## Searching crystals of space group Imm2 that contain carbon for a chosen bulk modulus

The target is a bulk modulus of 95 GPa, within 9 GPa. The candidates are 14 crystals of space group Imm2 that contain carbon. One candidate at a time is calculated with PET-OMAD-S in UPET. The following table shows the formation energy for each candidate. The values come from earlier calculations.

```
candidate,formation energy (eV/atom)
TiRuMo2C2,-0.196
HfTaMoC3,-0.557
Ti2WMoCN,-0.721
TaMoC2,-0.296
Ge4Sn2Pb3C,0.473
Zr2Hf2CN3,-1.760
Ti2W2CN,-0.680
Si7C3,0.071
Ti2Ta2NbC5,-0.823
Si9C,0.091
Ti2VCN2,-1.437
Si4SnC5,-0.009
SiSn8C,0.357
Zr4HfCN4,-1.794
```

Earlier results for crystals of space group Imm2 that contain carbon show a trend. Those with a higher formation energy mostly have a lower bulk modulus. This guides the choice of candidate.

Candidate one is Si7C3. The calculated value is 138 GPa.

This is above the target. The next candidate should have a higher formation energy. The choice is Ge4Sn2Pb3C (0.473 eV/atom), which gives 50 GPa.

The last two results, joined by a straight line, suggest a formation energy of about 0.267 eV/atom. Among those left, SiSn8C (0.357 eV/atom) is closest, and it gives 53 GPa.

A result that is too low calls for a lower formation energy. The candidate Si9C has 0.091 eV/atom. It yields 99 GPa.

This result meets the target of 95 GPa. The search ends with this crystal.